Solution: picking one of the crystals of space group P6_422 with a set band gap

The task is to find, among 10 crystals of space group P6_422, one with a band gap of 6.303 eV within 0.200 eV. Each candidate is calculated in turn with PBE in Quantum ESPRESSO 7.5.

The mean atomic mass of each candidate is already known:

\begin{tabular}{lr}
\hline
candidate & mean atomic mass (u) \\
\hline
WSn2 & 140.42 \\
HgTe & 164.09 \\
WPb2 & 199.41 \\
ZnS & 48.72 \\
TaSi2 & 79.04 \\
SiO2 & 20.03 \\
CO2 & 14.67 \\
HfO2 & 70.16 \\
CdTe & 120.00 \\
GeO2 & 34.88 \\
\hline
\end{tabular}

Among crystals of space group P6_422, a higher mean atomic mass has mostly gone with a smaller band gap in earlier results, so the search uses this as a guide.

Starting with SiO2, the result is 5.568 eV. Too low. Next is CO2, chosen for its lower mean atomic mass of 14.67 u, and it gives 6.164 eV. Since this result meets the target within the tolerance, this crystal is the answer.